I look among 14 crystals that contain gold for one with a maximum atomic spin moment of 0.4 μB, to within 0.1 μB. Each candidate is calculated in turn with PBEsol in GPAW 26.7.0. The density of states near the Fermi level of every candidate is known from earlier calculations. I list them here.

| candidate | structure | DOS within 0.2 eV of the Fermi level (states/eV per atom) |
|---|---|---|
| In3Ni4Au | P-6m2 | 1.05 |
| Co5AuSn2 | Amm2 | 1.38 |
| Mn2AlAu | Pmmm | 0.81 |
| In3CoAu2 | P3m1 | 0.69 |
| CoAu2Sn | Heusler | 1.14 |
| Co2AuSn | P-6m2 | 1.13 |
| Mn3Zn2Au | Cmmm | 0.86 |
| In4Co3Au | P3m1 | 0.87 |
| InCoAu | P6_3/mmc | 0.98 |
| Mn2AuIr | P4/mmm | 1.11 |
| Ni6AuHg | P-6m2 | 1.40 |
| CoCuAu2 | C2/m | 1.01 |
| MnAl5Co2AuPt | Pm | 0.45 |
| Co3Au3Sn2 | Pmm2 | 1.13 |

Among crystals that contain gold, a higher density of states near the Fermi level has mostly gone with a smaller maximum atomic spin moment in earlier results, so I let the density of states near the Fermi level guide my choice. Run 1 is Co5AuSn2, giving 1.4 μB. That is above the target. I move to a higher density of states near the Fermi level and take Ni6AuHg (1.40 states/eV per atom), which gives 0.4 μB. It matches 0.4 μB within the tolerance, so this is the crystal I wanted.